Elastic constant C12 as a selection criterion within crystals that contain silicon

The aim is to find, among 15 crystals that contain silicon, a crystal whose elastic constant C12 is 160.2 GPa to within 6.0 GPa. The elastic constant C12 was computed with PET-OMat-S+D3(BJ) in UPET, one candidate at a time. Earlier calculations give the formation energy of every candidate. These values are collected in the table below.

```
candidate,structure,formation energy (eV/atom)
Ru4SiGe3,R3,-0.41
ZrPtSi,half-Heusler,-1.02
Ti3Si3N8,R-3m,-1.16
Hf3Si3N8,R-3m,-1.21
HfSiC2,P-4m2,-0.03
Cu2SiPbSe4,I-4,-0.19
SiPbAs2,R3m,0.15
Si3GeC4,P3m1,-0.14
Zr3Si3N8,R-3m,-1.13
Si3SnC4,P3m1,0.08
Si3Ge6Sn5,R3m,0.08
Hf3Si3N8,P-6,-1.27
Si3N4,I-43d,-1.21
Ti3Pt3SiGe2,I-4m2,-0.88
Ti3Si3N8,P-6,-1.23
```

In earlier results for crystals that contain silicon, the formation energy and the elastic constant C12 mostly move in opposite directions, so that a higher formation energy goes with a lower elastic constant C12. We use this to pick candidates.

1. A first calculation for Ti3Pt3SiGe2 gives 96.1 GPa.
2. This is below the target, so we turned to Ti3Si3N8 (P-6), whose formation energy of -1.23 eV/atom is lower. Its result is 158.1 GPa.

This crystal satisfies the target of 160.2 GPa, which ends the search.